Which strain along [010] under uniaxial stress gives WMoSe3S (Pm) the wanted volume per atom

Runs with MACE-MPA-0+D3(BJ) in MACE 0.3.16 determine at which strain along [010] under uniaxial stress the volume per atom of WMoSe3S (Pm) equals 19.906 Å³, within 0.020 Å³. For this question, the workflow performs runs at -1.6, -0.8, 0, +0.8 and +1.6 % and at no intermediate setting.

The search begins at +0.8 %, with a result of 20.097 Å³. The current result is too high, and stretching a crystal usually gives it more volume. The next run therefore uses −0.8 % and yields 19.910 Å³. The target of 19.906 Å³ is met within the tolerance, so no further run is needed.